The aim is to find, among 10 crystals of space group P-4m2 that contain antimony, a crystal with a Debye temperature of 256 K within 10 K. Candidates are calculated one after another with PET-OMAD-S in UPET 0.3.1.

Already available for all candidates is the mean atomic mass, shown in the table.

| candidate | mean atomic mass (u) |
|---|---|
| B2SbP | 43.6 |
| In2SbAs | 106.6 |
| In3CuSb2Se2 | 101.2 |
| B2SbAs | 54.6 |
| Al2SbP | 51.7 |
| Mg2AgAuSb2 | 99.5 |
| Ga2SbP | 73.0 |
| GaAlSb2 | 85.1 |
| LuYNi2Sb2 | 104.1 |
| In2SbP | 95.6 |

Within crystals of space group P-4m2 that contain antimony, those with a higher mean atomic mass have mostly shown a lower Debye temperature in earlier results, and this guides the search.

For B2SbAs, the first candidate, the calculated Debye temperature is 498 K. The result lies above the target. The next candidate therefore has a higher mean atomic mass: Mg2AgAuSb2, at 99.5 u, which gives 188 K. A linear estimate from the last two results places the target near a mean atomic mass of 89.7 u. The closest remaining candidate is GaAlSb2 (85.1 u), which yields 257 K. This crystal meets the target within the tolerance, which ends the search after three runs.